## Search over share of In replaced by Ga for a target lattice parameter a in InP (rock salt)

This search looks for the share of In replaced by Ga at which InP (rock salt) has a lattice parameter a of 5.22 Å, within 0.02 Å. Each run uses PET-MAD-S 1.6 in UPET. Runs are available only at 0, 25, 50, 75 and 100 %.

Starting at 0 %, the calculation gives 5.49 Å. The starting setting was the most extreme one available. Its value exceeded the target. Settings on the far side do not exist, so the search moved the other way. With 50 %, the value is 5.33 Å.

A straight line through the last two runs reaches the target at about 84 %. The nearest available setting is 75 %. It gives 5.23 Å. The search finished after three runs. The last result is within the tolerance.